One candidate at a time, the density of 8 crystals that contain gallium is calculated with PBEsol in VASP 6.6.1 until one lies within 0.200 g/cm³ of 7.614 g/cm³. Each candidate's mean atomic mass, known beforehand, appears in the table below.

| candidate | mean atomic mass (u) |
|---|---|
| GaNi2 (P6/mmm) | 62.4 |
| AlGa5As2N4 (P3m1) | 48.5 |
| Cr2Ga (I4/mmm) | 57.9 |
| GaCd3Pt2 (Pn-3m) | 132.9 |
| Ga2InAs3 (P3m1) | 79.8 |
| NbGaO4 (Pmc2_1) | 37.8 |
| Al3Ga2InPN5 (Cm) | 36.4 |
| GaCu2BS4 (I-42m) | 42.0 |

Among crystals that contain gallium, a higher mean atomic mass has mostly gone with a higher density in earlier results. The choice of candidates follows this trend. The first candidate is NbGaO4, with a density of 3.915 g/cm³. With the result too low, Ga2InAs3 is chosen for its higher mean atomic mass of 79.8 u. It yields 5.402 g/cm³. Since the result is below the target, the next candidate has a higher mean atomic mass. The choice is GaCd3Pt2 (132.9 u), which gives 10.838 g/cm³. After three runs, the screen ends without a match. Going by the results so far and the rule that guided the search, the wanted crystal should have a mean atomic mass between 79.8 u and 132.9 u, yet none of the untried candidates falls in that range. The closest result was that of Ga2InAs3, with 5.402 g/cm³.